### Which biaxial strain in the (001) plane gives AlGaBiAs (I2_12_12_1) the mean nearest-neighbour distance we want?

The task is to find the biaxial strain in the (001) plane at which AlGaBiAs (I2_12_12_1) has a mean nearest-neighbour distance of 2.5675 Å, within 0.0010 Å. I use MACE-MPA-0 in MACE for the calculations. Runs are available at -2, -1, 0, +1 and +2 % and at no other setting.

The first calculation is at 0 %. It gives 2.5751 Å. With the value too high, I look at what we know: stretching a crystal usually moves its atoms apart. This points me to -1 %, and that run gives 2.5675 Å. That is close enough to 2.5675 Å, and the search ends.